### TaSiGe (I4mm): the strain along [110] under uniaxial stress that gives a chosen density

For TaSiGe (I4mm), the strain along [110] under uniaxial stress is sought at which the density equals 10.341 g/cm³ to within 0.020 g/cm³. The runs use PBEsol in the unnamed code. Calculations can be done at -2, -1, 0, +1 and +2 % and at no other setting.

The first run, at 0 %, gives 10.304 g/cm³.

It is known that stretching a crystal usually lowers its density. With the current value too low, the search continues at −1 %, which yields 10.384 g/cm³.

The search ends without a setting within the tolerance. Between −1 % and 0 %, which are adjacent, the result crosses 10.341 g/cm³, and 0 % comes closest with 10.304 g/cm³. Interpolating linearly between them gives roughly −0.5 %.